This part of the data set asks which of 12 crystals of space group P2_1/m has a formation energy of -1.275 eV/atom, within 0.040 eV/atom. The formation energy is calculated for one candidate at a time with rev-vdW-DF2 in Quantum ESPRESSO. The following table collects the mean nearest-neighbour distance of the candidates, as found in earlier calculations.

\begin{tabular}{lr}
\hline
candidate & mean nearest-neighbour distance (Å) \\
\hline
HfS2 & 2.5598 \\
GeBiSbTe4 & 2.9886 \\
Ge4TeSe3 & 2.5906 \\
Sn2SeS & 2.7038 \\
Sn3S2 & 2.7084 \\
Ge2TeSe & 2.6831 \\
MoTe2 & 2.7543 \\
GeSnSeS & 2.5605 \\
BaCSNCl & 2.0057 \\
TiMoTeSe3 & 2.5826 \\
PbCSNCl & 1.9336 \\
Sn2TeSe & 2.8618 \\
\hline
\end{tabular}

Earlier results for crystals of space group P2_1/m show that those with a larger mean nearest-neighbour distance mostly have a higher formation energy. This guides the choice of candidates.

1. The search begins with Sn2SeS, which gives -0.543 eV/atom.
2. The last result is too high, so a crystal with a smaller mean nearest-neighbour distance is next: BaCSNCl, whose mean nearest-neighbour distance is 2.0057 Å. It gives -1.257 eV/atom.

This crystal fits the search, and no further candidates are needed.